The question addressed here is what biaxial strain in the (100) plane gives Cu2ZnSnSe4 (I-42m) a mean nearest-neighbour distance of 2.441 Å, to within 0.001 Å. Each step is a calculation with PBE+D3, carried out in CP2K. The available settings are limited to -1.5, -0.75, 0, +0.75 and +1.5 %.

A first calculation at +0.75 % returns 2.450 Å. The current value is too high, and stretching a crystal usually moves its atoms apart. The search therefore continued with −0.75 %, which produced 2.441 Å. This is within the tolerance of the target, so the search ends here.